For NiAs2 (Pnnm), the biaxial strain in the (001) plane is varied until the mean nearest-neighbour distance reaches 2.392 Å within 0.001 Å, with each run calculated by MACE-MPA-0 in MACE 0.3.16. The choice is limited to 0, +0.8, +1.6 and +2.4 %, because runs were possible only at these settings.

The first run, at 0 %, gives 2.380 Å. Up to this point the value was too low. It is known that stretching a crystal usually moves its atoms apart, so the search moved to +1.6 % and obtained 2.400 Å. A linear estimate from the last two runs puts the target at about +0.96 %, so the next run is at +0.8 %, the nearest setting available. It gives 2.392 Å. This meets the target within the tolerance, which ended the search.